We now use Quantum ESPRESSO and PBE to find out at what share of In replaced by Al the band gap of GaIn3O6 (R3) comes to 2.56 eV, allowing a tolerance of 0.20 eV. These calculations start from crystal structures that had been relaxed with another method, namely PBEsol. We are limited to a fixed set of settings here, namely 0, 33.3, 66.7 and 100 %, so no other values can be chosen.

Our first calculation is at 66.7 %. The result is 3.15 eV. This is above the target. To see which way to move, we need a second run, so we try 100 % and get 4.88 eV. That was the wrong direction, so the next run is at 33.3 %, on the opposite side. The result is 2.15 eV. Between the neighbouring settings 33.3 % and 66.7 %, the result passes the target of 2.56 eV, yet neither lands within the tolerance. The search therefore ends without a match. The nearest result is 2.15 eV, for 33.3 %, and interpolating in a straight line puts the target at about 47 %.